The goal is a volume per atom of 12.072 Å³ for TaCo6W (P-6m2), within 0.030 Å³, by adjusting the biaxial strain in the (10-10) plane. The runs below were done with MACE-MPA-0 in MACE 0.3.16. Only the following settings can be run: -2, -1, 0, +1 and +2 %.

The first calculation is at -1 % and yields 11.777 Å³.

The value so far is too low. Since stretching a crystal usually gives it more volume, the next setting to try is 0 %, which gives 11.919 Å³.

A straight line through the last two runs reaches the target at about +1.1 %. The nearest available setting is +1 %, which gives 12.065 Å³.

That falls within the tolerance around the target, which ends the search.